One candidate at a time, PET-OMat-S calculations in UPET are used to find which of 14 crystals that contain palladium reaches a volume per atom of 20.695 Å³, to within 0.300 Å³. Already available for all candidates is the mean atomic mass:

| candidate | mean atomic mass (u) |
|---|---|
| CoPd4PtSi2Ge (Pm) | 90 |
| VPdPt (Fddd) | 117 |
| TiNi2PdSi4 (Pm) | 48 |
| Pd7PtSi4Ge4 (Pm) | 84 |
| Mn2PdPt (Pmmm) | 103 |
| CaZrPd4Bi2 (R-3m) | 122 |
| Fe3Co2Pd (P4/mmm) | 65 |
| V2NiPdSi2 (R3m) | 54 |
| VPdSiGe (Pm) | 65 |
| TiPd3 (P6_3/mmc) | 92 |
| CoPd2PtSi4 (Pm) | 72 |
| CsRbHgPdI6 (I-4m2) | 129 |
| MnPd (P4/mmm) | 81 |
| Pd4Se7S (R3) | 84 |

In earlier results for crystals that contain palladium, the volume per atom is mostly larger where the mean atomic mass is higher. This was taken as a guide for the search among crystals that contain palladium. First run, VPdSiGe: volume per atom 15.166 Å³. To raise the value, Pd7PtSi4Ge4 is calculated (mean atomic mass 84 u, higher): 15.900 Å³. This is too low, so a crystal with a higher mean atomic mass is taken next: Mn2PdPt, with 103 u. It gives 15.103 Å³. Departure from the rule of thumb at Mn2PdPt: the result moved away from the target. More than the mean atomic mass is involved. The search is continued. To raise the value, CaZrPd4Bi2 is calculated (mean atomic mass 122 u, higher): 20.861 Å³. This crystal is the one sought, and the search ends here.